Search over biaxial strain in the plane normal to [001] for MoSi2 (I4/mmm), target volume per atom 13.95 Å³ within 0.05 Å³, using PBEsol in the unnamed plane-wave code. Only -2.5, -2, 0, +2.5 and +3 % are available as settings.

Beginning at 0 %: 13.27 Å³. So far the value is too low. It is known that stretching a crystal usually gives it more volume, so the next run uses +3 % and gives 13.94 Å³. The target of 13.95 Å³ is met within tolerance, so the search stops here.